## Which of the crystals of space group P3m1 that contain oxygen has the wanted band gap?

Here the question is which of 9 crystals of space group P3m1 that contain oxygen reaches a band gap of 3.667 eV, give or take 0.100 eV. The band gap is computed for one candidate at a time, with r2SCAN in GPAW 26.7.0. All calculations start from structures previously relaxed with PBE. For all candidates, the mean atomic mass is known in advance:

| candidate | mean atomic mass (u) |
|---|---|
| MgZn3O4 | 35.56 |
| YScO3 | 36.37 |
| La2YScO6 | 50.77 |
| ScBiO3 | 60.39 |
| BaSrMnSnO6 | 49.46 |
| LuScBi2O6 | 73.39 |
| VWCO | 65.70 |
| TaWCO | 98.20 |
| NbWCO | 76.19 |

We can use a trend from earlier results for crystals of space group P3m1 that contain oxygen: those with a higher mean atomic mass mostly show a smaller band gap. First, TaWCO is calculated, with a result of 0.000 eV. Since the result is below the target, the next candidate should have a lower mean atomic mass. We choose La2YScO6 (50.77 u), which gives 3.705 eV. With this result inside the tolerance, the search stops here, after two runs.